Among 11 crystals of space group P3m1, a crystal with a volume per atom of 10.74 Å³, within 0.60 Å³, is sought. Candidates are calculated one after the other with r2SCAN+rVV10 in the unnamed code.

The mean atomic mass of each candidate is already known and is listed below.

| candidate | mean atomic mass (u) |
|---|---|
| GeSn3C2 | 75 |
| HfCuN2 | 68 |
| Al4TeSe2S | 53 |
| Zr4Te3Se3S2 | 87 |
| GaInSb2 | 107 |
| Ti4Te3Se3S2 | 73 |
| Ga3AlN4 | 37 |
| YAlInN3 | 45 |
| Ga3Sb2As3N4 | 61 |
| SiC | 20 |
| Hf4Te3Se3S2 | 116 |

In choosing candidates, use is made of earlier results for crystals of space group P3m1, in which a larger volume per atom was mostly found where the mean atomic mass was higher.

1. A first calculation was made for GeSn3C2, giving 20.08 Å³.
2. Since the result was too high, Ga3AlN4 was chosen next for its lower mean atomic mass of 37 u. A value of 11.07 Å³ was obtained.

The result matches the target, 10.74 Å³, and this crystal is accepted. The search is completed after two runs.